Task: find the biaxial strain in the (11-20) plane at which AlGa2P3 (P3m1) has a minimum direct gap of 3.24 eV, within 0.01 eV. The runs use PBE0@PBE in GPAW. Relaxation of the structures was done earlier, with PBE. The choice of setting is limited to -1, -0.5, 0, +0.5 and +1 %.

First run: 0 %. Result: 3.30 eV.

The result is too high. To find which way to go, the next run is at +1 %. It gives 3.15 eV.

The last two runs give a straight line. It reaches the target at about +0.40 %. We run at +0.5 %, the nearest setting, and get 3.24 eV.

This is within the tolerance. The search ends.

For reference, the table below shows each run in turn.

```
strain (%)  minimum direct gap (eV)
0                              3.30
1                              3.15
0.5                            3.24
```